The task is to pick out, from 10 crystals of four elements, a crystal whose effective hole mass is 0.568 mₑ within 0.060 mₑ. Each candidate is calculated in turn with HSE06, using VASP. The table below lists the band gap for each candidate, taken from earlier calculations.

| candidate | band gap (eV) |
|---|---|
| ZnAl4As4Se (R3m) | 2.18 |
| TaNbIn2O8 (P2) | 5.02 |
| Ga4Ge2SeS (I-4) | 1.28 |
| Ba2TaAsO6 (Fm-3m) | 3.34 |
| Li2Ga2TeS3 (C2) | 3.53 |
| MgAlNO (Pmc2_1) | 4.23 |
| Zn2AlAgS4 (I-42m) | 3.06 |
| Cu2HgSiS4 (I-42m) | 1.67 |
| AlGaTeS2 (Pmm2) | 3.20 |
| MgPb2SeS2 (P-3m1) | 0.83 |

Earlier results for crystals of four elements show that those with a larger band gap mostly have a larger effective hole mass, so I used that to guide the choice.

Starting with Ba2TaAsO6, the result was 0.321 mₑ. Since the result is below the target, I moved to a larger band gap and took Li2Ga2TeS3 (3.53 eV), which gave 0.612 mₑ. Since that is close enough to 0.568 mₑ, this crystal is the one the search was meant to find, and the search ends after two runs.